The question is at which share of Al replaced by In the Young's modulus of Al6SbAs3P2 (Cm) reaches 71.68 GPa, within 1.00 GPa, and PET-MAD-S 1.6 calculations in UPET are used to find it. The choice is restricted to 16.7, 66.7, 83.3 and 100 %, since those are the only settings at which runs can be made.

The search begins at 100 %, which gives 67.10 GPa.

The first run used the setting at the very end of the range, and its result was too low, so the search continued with the settings on the only side left, beginning with 83.3 %. It gave 72.26 GPa. That meets the target within the tolerance, so we can stop here.